Finding the strain along [100] under uniaxial stress that gives SiGe2Sn3 (Cm) a chosen mean nearest-neighbour distance

The goal is a mean nearest-neighbour distance of 2.5229 Å for SiGe2Sn3 (Cm), with a tolerance of 0.0009 Å. We vary the strain along [100] under uniaxial stress and calculate each case with PET-MAD-S 1.6 in UPET 0.3.1. Not every setting can be computed. The runs are limited to -3.6, -2.4, -1.2 and 0 %.

The search begins at -1.2 %, and this run gives 2.5344 Å.

Here the result is too high. Since stretching a crystal usually moves its atoms apart, we can tell where to look rather than guess. The next run uses -2.4 %, and it yields 2.5282 Å.

Drawing a straight line through the last two results, we expect the target near -3.4 %. We run at -3.6 %, the closest setting available, and obtain 2.5226 Å.

We are now within the tolerance, and the search is complete.